This section searches 11 crystals of four elements for one with a minimum direct gap of 0.93 eV, within 0.20 eV, calculating one candidate at a time with WC in GPAW. Before these calculations, all structures had been relaxed with PBEsol. For each candidate, the table gives the known mean atomic mass.

```
candidate           mean atomic mass (u)
NaPTeSe (R3m)                         65
LuYSi2O7 (C2)                         39
ZrGe2SnO6 (I4mm)                      45
Y2ScAlO6 (R-3)                        35
Al2In2AsP3 (Pm)                       56
GaB3SbN3 (R3m)                        33
K2Al2Sb2O7 (P-3m1)                    38
Mg2SiGeO6 (Cc)                        25
Hg2Pb2Te3Se (Pm)                     160
AlGaIn2O6 (Cm)                        42
MgCdHgTe3 (P3m1)                     120
```

Guiding the choice is a trend seen in earlier results for crystals of four elements: a higher mean atomic mass mostly goes with a smaller minimum direct gap.

1. Starting with GaB3SbN3, the calculation gives 2.94 eV.
2. Too high. Moving to a higher mean atomic mass, the next choice is NaPTeSe (65 u), which yields 0.99 eV.

That is close enough to 0.93 eV, so the search stops after two runs.